The task is to find the biaxial strain in the (111) plane at which the volume per atom of TiC (rock salt) reaches 10.03 Å³, within 0.02 Å³. Each run is a PBEsol calculation in the unnamed plane-wave code. The workflow accepts 0, +1, +2 and +3 % as settings and no others.

At +2 %, the first run yields 10.16 Å³. The current value is too high. Since stretching a crystal usually gives it more volume, the next run uses 0 %, which gives 9.89 Å³. From the last two runs, a linear estimate places the target at about +1.0 %. At +1 %, the nearest setting available, the result is 10.03 Å³. The target of 10.03 Å³ is met within the tolerance after three runs.